Pressure as a control parameter for the lattice parameter a of BAs (zinc blende)

Calculations at the PBEsol level with Quantum ESPRESSO were used to find the pressure for which the lattice parameter a of BAs (zinc blende) equals 4.7697 Å to within 0.0050 Å. The available settings are restricted to 0, 2.5, 5, 7.5 and 10 GPa.

A first run at 10 GPa gave 4.6821 Å. The value obtained so far was too low. Since pressure usually shortens the lattice parameters, the search moved to 5 GPa, which gave 4.7281 Å.

From a straight line through the two most recent points, the target is expected at about 0.5 GPa. The run at 0 GPa, the nearest available setting, yielded 4.7805 Å. The runs at 0 GPa and 5 GPa lie on either side of the target. An intermediate setting, 2.5 GPa, was therefore used, and 4.7534 Å was obtained. Although the target of 4.7697 Å is bracketed by the results for the neighbouring settings 0 GPa and 2.5 GPa, both deviate from it by more than the tolerance. The best agreement is found for 0 GPa, with 4.7805 Å. By linear interpolation, the target would be reached at roughly 1.0 GPa.